We want the biaxial strain in the (110) plane at which K2NaAlF6 (Fm-3m) has a density of 2.802 g/cm³, give or take 0.006 g/cm³. I used revPBE+D3(BJ) in SIESTA to find it. Any run would have to use one of 0, +1, +2 and +3 %.

I started at 0 %. That gives 2.919 g/cm³.

The current value is too high. The relevant fact here is that stretching a crystal usually lowers its density. Following it, the next setting is +1 %. That run gives 2.879 g/cm³.

A straight line through the last two runs reaches the target at about +2.9 %. The nearest available setting is +3 %, which gives 2.802 g/cm³.

This one is within the tolerance. The search is finished.